We looked among 12 crystals of space group I-4 for one whose band gap came to 4.8 eV, within 0.1 eV, calculating one candidate after another with r2SCAN in the unnamed code. The table below shows the volume per atom for every candidate, taken from earlier calculations.

| candidate | volume per atom (Å³) |
|---|---|
| AlAg2BS4 | 18.64 |
| MgCdSn2P4 | 25.26 |
| Pt3P | 15.34 |
| ZnAu2GeTe4 | 29.90 |
| MnCuAgSnSe4 | 25.29 |
| GaInCu2Se4 | 23.17 |
| LaLuNb2S8 | 23.58 |
| BeCd4Se5 | 25.98 |
| LiAuRe2O8 | 13.42 |
| MgCdPb2P4 | 26.76 |
| MgCdGe2P4 | 22.24 |
| ZrHfSi2O8 | 9.78 |

Among crystals of space group I-4, a larger volume per atom had mostly gone together with a smaller band gap in earlier results. The search made use of this. The search began with MgCdSn2P4, which gave 1.3 eV. That was too low, so the next candidate had a smaller volume per atom: ZrHfSi2O8, with 9.78 Å³. It gave 4.8 eV. The match was close enough to 4.8 eV, and the search among the crystals ended with this one.